At which biaxial strain in the (111) plane does the volume per atom of TbH2 (fluorite) reach 11.154 Å³, within 0.020 Å³? We answer this with calculations using PBEsol in VASP 6.6.1. Only a fixed set of settings is available. These are -2.25, -1.5, -0.75 and 0 %.

A first run at 0 % gives 11.582 Å³. The last result was too high. The next step follows from the fact that stretching a crystal usually gives it more volume. We therefore try −1.5 %. The run gives 11.303 Å³.

The last two runs give a linear estimate of about −2.30 %. The nearest available setting is −2.25 %. There we get 11.166 Å³. The value lies within the tolerance. We stop after three runs.